### The minimum optical phonon frequency of BN (Fmm2) as a function of pressure

For BN (Fmm2), we need the pressure at which its minimum optical phonon frequency comes to 738.6 cm⁻¹ within 0.9 cm⁻¹. We find it with rev-vdW-DF2 runs in VASP 6.6.1. Runs can only be done at 0, 1, 2, 3 and 4 GPa.

We start at 0 GPa and obtain 744.5 cm⁻¹.

Starting from an extreme setting left just one direction open once the first value proved too high. Next in line is 2 GPa, which yields 734.6 cm⁻¹.

Drawing a straight line through the last two points puts the target near 1.2 GPa. We run the closest available setting, 1 GPa, and get 739.1 cm⁻¹.

The target of 738.6 cm⁻¹ is thus met within the tolerance after three runs.